Our target is a lattice parameter c of 8.0041 Å for Si4Sn3C (Pm), within 0.0030 Å. We vary the pressure and calculate each setting with r2SCAN+rVV10 in VASP 6.6.1. We treat the settings as a discrete list: 0, 0.5, 1 and 2 GPa. A run at any value outside this list is not possible.

A first calculation at 0 GPa gives 8.0320 Å. So far the result is too high. We know that pressure usually shortens the lattice parameters. This points us to 1 GPa, and the run there gives 8.0051 Å. That value lies close enough to the target, 8.0041 Å, and we stop after two runs.